Our target is a density of states near the Fermi level of 0.74 states/eV per atom, within 0.02 states/eV per atom, among 12 films that contain carbon. The density of states near the Fermi level is calculated one crystal at a time with LDA in VASP 6.6.1.

We start from known values. Earlier calculations give the following mean nearest-neighbour distances:

<table>
<tr><th>candidate</th><th>crystal structure</th><th>film</th><th>mean nearest-neighbour distance (Å)</th></tr>
<tr><td>HfC(001)</td><td>rock salt</td><td>6.9 Å</td><td>2.2359</td></tr>
<tr><td>TaVC2(10-10)</td><td>R-3m</td><td>4.4 Å</td><td>2.0058</td></tr>
<tr><td>Hf2CN(10-10)</td><td>P-3m1</td><td>5.4 Å</td><td>2.1702</td></tr>
<tr><td>HfTi2CN2(10-10)</td><td>P-3m1</td><td>8.0 Å</td><td>2.0116</td></tr>
<tr><td>Ta2VCN2(010)</td><td>Amm2</td><td>4.5 Å</td><td>1.9036</td></tr>
<tr><td>TaNb2CN2(010)</td><td>Immm</td><td>4.4 Å</td><td>2.1410</td></tr>
<tr><td>ZrMoCN(11-20)</td><td>P3m1</td><td>7.5 Å</td><td>2.0880</td></tr>
<tr><td>Zr6CN5(100)</td><td>C2/m</td><td>9.7 Å</td><td>2.1977</td></tr>
<tr><td>HfTiC2(11-20)</td><td>R-3m</td><td>4.7 Å</td><td>2.1379</td></tr>
<tr><td>Sc3CoC4(100)</td><td>Immm</td><td>5.1 Å</td><td>1.8037</td></tr>
<tr><td>W4P3C(100)</td><td>–</td><td>11 Å, C at the surface</td><td>2.3217</td></tr>
<tr><td>Co2C(001)</td><td>Pnnm</td><td>4.2 Å</td><td>1.8128</td></tr>
</table>

We can use a trend from earlier results. For films that contain carbon, the density of states near the Fermi level is mostly lower where the mean nearest-neighbour distance is larger. First up is Zr6CN5(100), with a density of states near the Fermi level of 0.37 states/eV per atom. Too low, so we move to a smaller mean nearest-neighbour distance and try HfTi2CN2(10-10) (2.0116 Å), which gives 0.40 states/eV per atom. That is too low, so next we take a crystal with a smaller mean nearest-neighbour distance: Ta2VCN2(010), whose mean nearest-neighbour distance is 1.9036 Å. It gives 0.82 states/eV per atom. That is too high, so next we take a crystal with a larger mean nearest-neighbour distance: TaVC2(10-10), whose mean nearest-neighbour distance is 2.0058 Å. It gives 0.74 states/eV per atom. This crystal meets the target, and we stop after four runs.